Calculations with EAM in LAMMPS are used to find the biaxial strain in the (001) plane that brings the density of WMo3 (P2/m) to 12.855 g/cm³, within 0.040 g/cm³. Calculations can be done at -3, -1.5, 0, +1.5 and +3 % and at no other setting.

The first value, obtained at 0 %, is 12.432 g/cm³.

It is known that stretching a crystal usually lowers its density. With the current value too low, the search continues at -3 %, which yields 12.841 g/cm³.

With this value the target of 12.855 g/cm³ is met, and no further run is needed.